To establish the biaxial strain in the (001) plane that gives MnCd3Te4 (Pmm2) a density of 5.349 g/cm³ (tolerance 0.006 g/cm³), a series of r2SCAN calculations was performed with the unnamed code. Runs are available at 0, +1.5, +3 and +4.5 % and at no other settings.

An initial calculation at +1.5 % returned 5.418 g/cm³.

It is known that stretching a crystal usually lowers its density. With the current value too high, the search moved to +3 %, where the result was 5.379 g/cm³.

From a linear estimate through the last two runs, the target should be reached at roughly +4.2 %. At +4.5 %, the closest accessible setting, the value was 5.349 g/cm³.

The result is within the tolerance, and no further runs were needed. In total the search took three runs.

For reference, the runs described above are summarised below in chronological order.

```
strain (%),density (g/cm³)
1.5,5.418
3,5.379
4.5,5.349
```